### Finding a crystal with a wanted band gap among crystals of space group Cm

Goal of this workflow: among 10 crystals of space group Cm, find one whose band gap is within 0.06 eV of 1.26 eV. The candidates are calculated one at a time in SIESTA 5.4.2 at the PBE level.

For every candidate the mean atomic mass is known in advance, as shown here.

| candidate | mean atomic mass (u) |
|---|---|
| BaCaZrNbO6 | 45.8 |
| TiTa5N3 | 110.5 |
| Si5Ge8Sn3 | 67.3 |
| AlGaS3 | 38.6 |
| AlGa3Sb3P | 79.1 |
| YSc2Ga3N6 | 39.3 |
| ZrWP2O2 | 61.5 |
| NaLi2C3N3O3 | 13.6 |
| Si3Pb2C5 | 55.9 |
| Sc3GaInN5 | 38.9 |

Among crystals of space group Cm, a higher mean atomic mass has mostly gone with a smaller band gap in earlier results, and the search uses this to choose candidates.

Our first calculation is for AlGa3Sb3P, with a result of 0.00 eV. Since we fell short, the next choice is Si3Pb2C5, with a lower mean atomic mass of 55.9 u. Its result is 0.78 eV. From the last two results, a linear estimate gives a mean atomic mass of about 41.6 u. YSc2Ga3N6, at 39.3 u, is the closest remaining candidate, and the calculation gives 0.95 eV. We need to go up, so we try AlGaS3, whose mean atomic mass of 38.6 u is lower. The calculation gives 1.08 eV. That is too low, so we move to a crystal with a lower mean atomic mass: NaLi2C3N3O3, at 13.6 u. It gives 4.67 eV. Summary of the search: the results so far, together with the rule that steered it, place the wanted mean atomic mass between 13.6 u and 38.6 u. None of the candidates left untried falls within those bounds, so the search ends with no match. The closest value came from AlGaS3, at 1.08 eV.